### Finding the biaxial strain in the (001) plane that sets the mean nearest-neighbour distance of Si7Ge3C4 (Imm2)

We wish to know the biaxial strain in the (001) plane at which the mean nearest-neighbour distance of Si7Ge3C4 (Imm2) comes to 2.023 Å, give or take 0.002 Å. Calculations with PBEsol, carried out in VASP 6.6.1, will settle the question. The settings at which a run can be made are -3, -1.5, 0, +1.5 and +3 %, and none besides.

The opening run is made at 0 %, and it returns 2.019 Å. As the current value is too low and stretching a crystal usually moves its atoms apart, the search moves to +1.5 %. This gives 2.029 Å. The target of 2.023 Å lies between the results for 0 % and +1.5 %, which are neighbouring settings, but neither result is within the tolerance. The closer of the two is 0 %, with 2.019 Å. A straight line between the two results reaches the target at about +0.6 %.